The aim is to find, among 12 crystals of space group C2/m, one with a density of 4.610 g/cm³, give or take 0.100 g/cm³. Candidates are calculated one by one with PBEsol+U in VASP 6.6.1.

The table below gives the known mean atomic mass of each candidate.

| candidate | mean atomic mass (u) |
|---|---|
| TiIr3O8 | 62.7 |
| Mg5ZnO6 | 23.6 |
| MgNb2O6 | 34.0 |
| LiCuO2 | 25.6 |
| MgAs2O6 | 30.0 |
| ScAlCu2O4 | 32.9 |
| MgTa2O6 | 53.6 |
| MgV2O6 | 24.7 |
| AlInCu2O4 | 41.6 |
| NaCuO2 | 29.6 |
| CdCu2SnO4 | 52.8 |
| AlGaCu2O4 | 36.0 |

In earlier results for crystals of space group C2/m, a higher density mostly came with a higher mean atomic mass, so the mean atomic mass serves as a guide.

1. First up is MgAs2O6, which gives 4.006 g/cm³.
2. Since the value falls short, we turn to MgNb2O6, with a higher mean atomic mass of 34.0 u. The result is 4.599 g/cm³.

This crystal fits the target, and the search ends here.